Search among crystals of space group Imm2 for a given maximum zone-centre phonon frequency without LO shift

The 14 crystals of space group Imm2 considered here are calculated one at a time with MACE-MPA-0+D3(BJ) in MACE, until one gives a maximum zone-centre phonon frequency without LO shift of 797.35 cm⁻¹ within 20.00 cm⁻¹.

The mean nearest-neighbour distance of each candidate is known from earlier calculations and is listed below.

```
candidate,mean nearest-neighbour distance (Å)
TiAl2PbO6,1.926
HfAl2PbO6,1.972
ZrAl2PbO6,1.976
Al3As2P,2.389
CdHg4Te4S,2.729
BaSrHf2O6,2.197
Ga3SbAs2,2.487
Mo2TeSe3,2.567
Ga2BP3,2.111
WMoTeS3,2.462
Li2Bi2SO3,2.248
Al2SnPbO6,1.970
Al4GaAs5,2.453
Al2BSbAs2,2.250
```

Within crystals of space group Imm2, earlier work shows that a lower maximum zone-centre phonon frequency without LO shift is mostly found together with a larger mean nearest-neighbour distance, and candidates are chosen accordingly.

1. Al3As2P is taken first. Its maximum zone-centre phonon frequency without LO shift is 406.09 cm⁻¹.
2. The result falls short of the target. The next candidate is therefore TiAl2PbO6, whose mean nearest-neighbour distance is smaller at 1.926 Å, and it yields 791.76 cm⁻¹.

That result is within the tolerance, and this crystal is therefore the one sought.